Among 16 crystals that contain tin, one with a formation energy of −0.7775 eV/atom (tolerance 0.0900 eV/atom) is sought. Each candidate is calculated separately, PBE in Quantum ESPRESSO.

Earlier calculations give the volume per atom of each candidate:

```
candidate,volume per atom (Å³)
Si5SnC6 (P3m1),11.41
BaLaSn2O6 (R32),15.11
LiAg2Sn (Heusler),18.47
MgSn7O8 (R3m),20.48
LiTlSnSb2 (P-4m2),35.59
Ba4Sn5PbO15 (P4/mmm),14.41
LiSn2SbO6 (R3),12.98
SiGeSn2 (C2/m),28.64
AuSn2BiO6 (Pmm2),14.41
Mg2Sn2PbS5 (I4/mmm),23.06
SnSiO4 (P-42_1m),10.19
In2AuSn (P3m1),25.53
Sc5Sn3 (P6_3/mcm),23.59
Hf2NiPtSn2 (R3m),20.55
MgNb2SnO8 (Amm2),14.18
Sn3Te2 (P2_1/m),33.34
```

Earlier results for crystals that contain tin show that those with a larger volume per atom mostly have a higher formation energy. This guides the choice of the next candidate.

Starting with LiTlSnSb2: −0.0839 eV/atom.

Too high. SiGeSn2, whose volume per atom is 28.64 Å³, is smaller in volume per atom and gives 0.0992 eV/atom.

The result for SiGeSn2 moved away from the target, against the rule of thumb. Volume per atom is not all that counts. The search continues. To bring the value down, Hf2NiPtSn2 is chosen for its smaller volume per atom (20.55 Å³). Result: −0.7852 eV/atom.

The result is close enough to −0.7775 eV/atom, and the search ends with this crystal.